For CdPb3Te2Se2 (R3m), we search for the shear strain between [11-20] and [1-100] that yields a mean nearest-neighbour distance of 2.985 Å within 0.001 Å, running GFN1-xTB calculations in tblite 0.8.0. We restrict the runs to 0, +0.75, +1.5 and +2.25 %, and no intermediate settings are computed.

The search starts at 0 %, where the result is 2.991 Å. With the first run at the edge of the range and its value too high, every remaining candidate lies on one side. The search turns to +0.75 % and obtains 2.985 Å. With this result inside the tolerance, the search concludes.